Aim: find the pressure at which TaVS5 (I4mm) has a density of 3.10 g/cm³, within 0.03 g/cm³. Method: PET-OMat-S, run in UPET 0.3.1. The available settings are 0, 1.5, 3, 4.5 and 6 GPa, and no others.

At 0 GPa, the first calculation gives 2.89 g/cm³. The value so far is too low. Since pressure raises the density, the next setting is 1.5 GPa, on the side this points to. It gives 2.99 g/cm³. A straight line through the last two runs reaches the target at about 3.1 GPa. The nearest available setting, 3 GPa, gives 3.09 g/cm³. The result is within the tolerance. The search is complete after three runs.